Which of 9 crystals that contain selenium has a density of 7.822 g/cm³, within 0.100 g/cm³? Calculations with PBE in VASP 6.6.1 answer this, one candidate at a time. The candidates are listed below together with their mean atomic mass, which is known already.

| candidate | mean atomic mass (u) |
|---|---|
| Na2Sb2SeO3 (Imm2) | 52.1 |
| Pb4Se3S (Pmmm) | 137.2 |
| ZrPbSeO2 (P4/mmm) | 81.9 |
| ZrHfSe4 (Pmmn) | 97.6 |
| Mg6Te5Se (P3m1) | 71.9 |
| MgZn2CdSe4 (Pm) | 72.9 |
| Ti2Pt2SeS7 (Cm) | 65.8 |
| SnPbTeSe (P4/mmm) | 133.1 |
| Cd2Pb2Te2SeS (Pm) | 125.7 |

Previous calculations on crystals that contain selenium indicate that the density is mostly higher where the mean atomic mass is higher. This relation, limited to crystals that contain selenium, is used to choose the next candidate.

We begin with Ti2Pt2SeS7, for which the calculation gives 5.428 g/cm³. Being too low, this points towards a higher mean atomic mass. The candidate Cd2Pb2Te2SeS, with a mean atomic mass of 125.7 u, gives 6.373 g/cm³. As the last result is too low, we move to Pb4Se3S, whose mean atomic mass is higher at 137.2 u, and obtain 7.773 g/cm³. The search is complete with Pb4Se3S, whose value of 7.773 g/cm³ is close enough to 7.822 g/cm³.